The task is to find a defect formation energy of -5.8 eV, within 0.1 eV, among 11 point defects in crystals that contain tin. Candidates are calculated one at a time using PET-MAD-S 1.6 in UPET 0.3.1. Below is the maximum shift of a host atom of each candidate, as obtained in earlier calculations.

```
candidate   crystal structure                                                                             defect  max. shift of a host atom (Å)
Cu2SnBi                 P-6m2                                                Bi-on-Cu antisite, cell of 32 atoms                            0.3
AgPd2Sn                P4/mmm                                                  He interstitial, cell of 33 atoms                            0.2
Si3GeSn2C4                 Cm                                  Ge-on-Si antisite (site 2 of 3), cell of 30 atoms                            0.2
Si2Ge5Sn                 P3m1                                                       Sn vacancy, cell of 31 atoms                            0.5
Sn4As3                   R-3m                                         As vacancy (site 1 of 2), cell of 27 atoms                            0.3
Si2Ge7Sn                  R3m                                                       Sn vacancy, cell of 39 atoms                            0.5
HfSn3O8                  Cmmm                                  Hf-on-Sn antisite (site 2 of 2), cell of 24 atoms                            0.0
SnC                      P3m1                                                  Sn interstitial, cell of 31 atoms                            0.9
Si7Sn                      Pm  Si vacancy (site 2 of 7), −1% biaxial strain in the (001) plane, cell of 31 atoms                            2.1
Si3Ge3Sn2                  Cm                  Ge-on-Sn antisite (next to 2 Ge, 1 Si and 1 Sn), cell of 32 atoms                            0.1
Ge2SnTe2Se               P3m1                                                Ge-on-Se antisite, cell of 24 atoms                            0.1
```

For point defects in crystals that contain tin, earlier results link a larger maximum shift of a host atom to a higher defect formation energy in most cases. Candidates are picked with this in mind. The first candidate is the Sn vacancy in Si2Ge7Sn, and its defect formation energy comes out as 2.2 eV. Since the value is above the target, we turn to the Hf-on-Sn antisite in HfSn3O8, with a smaller maximum shift of a host atom of 0.0 Å. It returns -5.8 eV. This crystal falls within the tolerance and is therefore the match. The search took two runs.